## Picking out one of the crystals of three elements by its effective hole mass

Goal: find, among 11 crystals of three elements, a crystal with an effective hole mass of 0.549 mₑ, within 0.020 mₑ. We run PBEsol+D3(BJ) in GPAW 26.7.0 on one candidate at a time. The atomic positions and cells were relaxed with r2SCAN first. Here is the minimum direct gap of each candidate, from earlier calculations:

| candidate | structure | minimum direct gap (eV) |
|---|---|---|
| BeCd4Se5 | I-4 | 0.894 |
| LiInTe2 | P3m1 | 0.971 |
| Zn5HgTe6 | Pm | 0.657 |
| B3Sb2As | Imm2 | 1.202 |
| Zn2CdTe3 | Cmc2_1 | 0.933 |
| Si6GeC5 | P31m | 1.414 |
| ZnSn2O3 | C2/m | 1.659 |
| Al5SbAs4 | Imm2 | 0.836 |
| Mg4BeSe5 | I-4 | 2.525 |
| MgCdSe2 | P3m1 | 1.161 |
| Al2SeS2 | Imm2 | 1.129 |

Here's a helpful pattern: among crystals of three elements, the minimum direct gap and the effective hole mass tend to rise together. A larger minimum direct gap mostly means a larger effective hole mass.

Our first calculation is for B3Sb2As, and it gives 0.216 mₑ. This is too low. A crystal with a larger minimum direct gap is next. This is Si6GeC5, with a minimum direct gap of 1.414 eV. It gives 0.538 mₑ. This crystal fits, and the search ends after two runs.